# Finding the pressure that gives SiGe (zinc blende) the mean nearest-neighbour distance we want

The question here is at which pressure the mean nearest-neighbour distance of SiGe (zinc blende) reaches 2.380 Å, within 0.002 Å. We'll answer it with CHGNet 0.3.0+D3(BJ) calculations in the chgnet package. The runs are limited to 0, 2, 4 and 6 GPa, with nothing in between.

The first run, at 0 GPa, gives 2.398 Å. The value so far is too high, and we know that pressure usually brings the atoms closer together. That points us to 2 GPa, which gives 2.380 Å. This result meets the target within the tolerance, and with two runs made, we're finished.